### Determination of the share of Te replaced by As that gives Ga3Te2Se (Cm) a prescribed maximum gap near the Fermi level

This entry determines the share of Te replaced by As at which Ga3Te2Se (Cm) attains a maximum gap near the Fermi level of 0.50 eV, within a tolerance of 0.01 eV. The calculations use LDA and were run in GPAW 26.7.0. Structural relaxation preceded these calculations and was carried out with PBE+D3(BJ). It should be understood that results can be obtained solely at 0, 8.33, 12.5 and 25 %.

The search begins at 12.5 %, where the value obtained is 0.44 eV. Being too low, this value calls for a second run, since the direction of change cannot be inferred from one result. At 8.33 % the value is 0.50 eV. It agrees with the target of 0.50 eV within the tolerance, which concludes the search.